# Minimum direct gap of InBiSe3 (single layer) as a function of strain along the line at right angles to a shortest lattice vector under uniaxial stress

At which strain along the line at right angles to a shortest lattice vector under uniaxial stress does the minimum direct gap of InBiSe3 (single layer) reach 0.685 eV, within 0.009 eV? PBEsol calculations in FLEUR MaX-R8.1 are used to find out. All calculations used structures relaxed beforehand with PBE. Runs are available only at 0, +1.2, +2.4 and +3.6 %.

At 0 %, the starting point, the result is 0.631 eV. The starting run, at the edge of the range, returned a value below the target. This leaves settings on a single side. The run with +2.4 % follows and yields 0.746 eV. A straight line through the last two runs reaches the target at about +1.1 %. The nearest available setting, +1.2 %, gives 0.683 eV. The result matches the target of 0.685 eV within the tolerance, so the search stops after three runs.

For reference, the runs are listed below in the order performed.

| strain (%) | minimum direct gap (eV) |
|---|---|
| 0 | 0.631 |
| 2.4 | 0.746 |
| 1.2 | 0.683 |